## Which biaxial strain in the (110) plane brings GaAlN2 (P-4m2) to the wanted band gap

The question was at which biaxial strain in the (110) plane the band gap of GaAlN2 (P-4m2) reaches 3.987 eV, within 0.020 eV. I answered it with HSE06 calculations in VASP. All structures had been relaxed beforehand with PBEsol. Keep in mind that the calculations can only be done at -1.5, 0, +1.5 and +3 %.

The run at 0 % came first, with 4.183 eV. Since the value was too high and a single run gives no direction, I tried -1.5 % next and got 4.247 eV. That went the wrong way, so I tried +1.5 %, on the other side. It gave 3.984 eV. This lands close enough to the target of 3.987 eV, and the search ended after three runs. For exactly 3.987 eV, interpolating between the runs suggests roughly +1.48 %.